Which of these 11 crystals that contain lithium has a maximum zone-centre phonon frequency without LO shift of 458.8 cm⁻¹, within 20.0 cm⁻¹? We find out by calculating maximum zone-centre phonon frequency without LO shift for one candidate after another with WC in SIESTA 5.4.2. Let's start from what we have: the volume per atom of every candidate, known from earlier calculations.

```
candidate	volume per atom (Å³)
Li2CuSb (F-43m)	15.626
LiC6 (P6/mmm)	8.727
LiNbO3 (R-3)	11.126
LiHg2Bi (Heusler)	23.272
LiPdSn2 (Heusler)	19.006
NaLiS2 (P6_3/mmc)	19.457
LiIn (Fd-3m)	19.914
LiInSnSb2 (P-4m2)	32.818
LiNbO3 (R3c)	10.624
LiAl2Pd (Heusler)	14.063
LiPSe2 (P4/mmm)	18.203
```

In crystals that contain lithium, the trend from earlier results is that the maximum zone-centre phonon frequency without LO shift is mostly lower where the volume per atom is larger. We'll let that guide the choice.

1. Starting with LiNbO3 (R3c), the result is 873.8 cm⁻¹.
2. The value being too high, the search turns to LiPSe2, which has a larger volume per atom (18.203 Å³). Its calculated value is 378.2 cm⁻¹.
3. A linear estimate from the last two runs points to a volume per atom of around 16.970 Å³. So next is Li2CuSb, at 15.626 Å³, and the result is 377.1 cm⁻¹.
4. So Li2CuSb took us further from the target, even though volume per atom said otherwise. Volume per atom is only a rough guide, and the search continues. Since the result is below the target, we pick LiAl2Pd with its smaller volume per atom of 14.063 Å³. That gives 448.5 cm⁻¹.

So this is the crystal we were looking for.